Screening crystals that contain zinc for a given band gap

The search covers 12 crystals that contain zinc, with the goal of a band gap of 2.217 eV to within 0.100 eV. Candidates are calculated one by one with PBEsol as implemented in Quantum ESPRESSO. Before these calculations, the structures had been relaxed with LDA.

For all candidates, the mean atomic mass is available in advance, as shown below.

| candidate | structure | mean atomic mass (u) |
|---|---|---|
| ZnGa2Se2S2 | Cmm2 | 60.98 |
| Cs2Zn3TeN2 | P6/mmm | 77.20 |
| Zn5Al3 | F222 | 50.98 |
| MgZnO2 | P4/mmm | 30.42 |
| Zn2SiGeN4 | Pc | 35.94 |
| Mg2ZnO3 | P-3m1 | 27.00 |
| ZnO | P4_2/mnm | 40.69 |
| MgZnO2 | R-3m | 30.42 |
| ZnCoO2 | P3m1 | 39.08 |
| ZnS | zinc blende | 48.72 |
| ZnCd2Hg3Te6 | Cm | 138.13 |
| ZnPb2SeS2 | Cm | 103.81 |

Among crystals that contain zinc, a higher mean atomic mass has mostly gone with a smaller band gap in earlier results, and the search makes use of this. The first calculation is made for MgZnO2 (R-3m) and yields 2.825 eV. Since the result is above the target, a crystal with a higher mean atomic mass is chosen next. This is ZnS, whose mean atomic mass is 48.72 u, and its result is 2.207 eV. This crystal meets the target of 2.217 eV within the tolerance, and the search ends after two runs.